The task is to find, among 9 single layers that contain oxygen, one whose ionisation energy is 8.4 eV within 0.2 eV. Calculations use PBE in GPAW, one crystal at a time. The table lists the mean nearest-neighbour distance of every candidate, taken from earlier calculations.

| candidate | mean nearest-neighbour distance (Å) |
|---|---|
| Sn2Pb2SO3 | 2.22 |
| GeSnO4 | 1.98 |
| MgPbO2 | 2.10 |
| CaSnO2 | 2.16 |
| WTeO | 2.25 |
| Pb4S3O | 2.61 |
| Sn2Pb2S3O | 2.44 |
| ZrSnO4 | 2.11 |
| PtO2 | 2.05 |

Earlier results for single layers that contain oxygen show that those with a larger mean nearest-neighbour distance mostly have a lower ionisation energy. This guides the choice here.

The search starts with Sn2Pb2SO3, which gives 4.5 eV. The result falls short, so the search moves to a smaller mean nearest-neighbour distance: GeSnO4 (1.98 Å) yields 8.4 eV. This crystal is the one looked for, found after two runs.